Question: which of 12 crystals of space group I-4 has a minimum direct gap of 0.61 eV, within 0.09 eV? Minimum direct gap was calculated one candidate at a time with r2SCAN in the unnamed code.

For reference, here is the volume per atom of every candidate, taken from earlier calculations:

```
candidate   volume per atom (Å³)
GaInCu2Te4                 28.82
MgCdGe2P4                  22.24
CsSb4F13                   17.42
BeAg2SnS4                  21.21
MgCdSi2P4                  21.04
BeCd4Se5                   25.98
AlAg2BS4                   18.64
CuAg2PS4                   19.93
MgCdSn2P4                  25.26
LiIn2CuSe4                 25.34
ZnCuAgSnS4                 21.32
Na2CuPS4                   20.93
```

In crystals of space group I-4, the volume per atom and minimum direct gap have mostly moved in opposite directions in earlier results: a larger volume per atom, a smaller minimum direct gap. That is used to pick the next candidate.

First candidate: MgCdSi2P4, with a minimum direct gap of 1.73 eV.

Since the value is too high, a larger volume per atom is needed. MgCdSn2P4, with 25.26 Å³, gives 1.32 eV.

Too high, so next a crystal with a larger volume per atom: BeCd4Se5 (25.98 Å³), which gives 1.49 eV.

The result for BeCd4Se5 moved away from the target, against the rule of thumb, so volume per atom is not the only factor. Since the value is too high, a larger volume per atom is needed. GaInCu2Te4, with 28.82 Å³, gives 0.60 eV.

That is close enough to 0.61 eV to be within the tolerance, so this crystal is the one sought.